At which biaxial strain in the (001) plane does the maximum zone-centre phonon frequency without LO shift of SrNi2As2 (I4/mmm) reach 232.90 cm⁻¹, within 0.90 cm⁻¹? Calculations with PET-MAD-S 1.6 in UPET 0.3.1 answer this. The data set covers 0, +1, +2 and +3 % and no other settings.

Run 1 is at 0 %. The result is 239.54 cm⁻¹. The first run used a setting at one end of the range. Its result was too high. Only settings on one side are left. The next run uses +2 % and gives 226.87 cm⁻¹.

Drawing a straight line through the last two results puts the target near +1.0 %. The closest setting we can use is +1 %. The result is 233.18 cm⁻¹. The result is within the tolerance, so no further run is needed.